The question is at which number of layers the band gap of SnSeS (P3m1) reaches 0.89 eV, within 0.02 eV. We answer it with PBE+D3(BJ) calculations in Quantum ESPRESSO. The set of possible runs is limited to 1, 2, 3 and 4 layers.

We start at 4 layers and get 0.43 eV. So the opening run was at the edge of the range, and it gave too low a value. There is no room to go further out, which means every remaining candidate is on one side. We take 3 layers next and get 0.60 eV. We're closer but still short of the target, so we go on to 2 layers. That gives 0.77 eV. Right direction, not far enough. So we continue to 1 layer and get 0.89 eV. So the result falls within the tolerance, and the search is finished after four runs.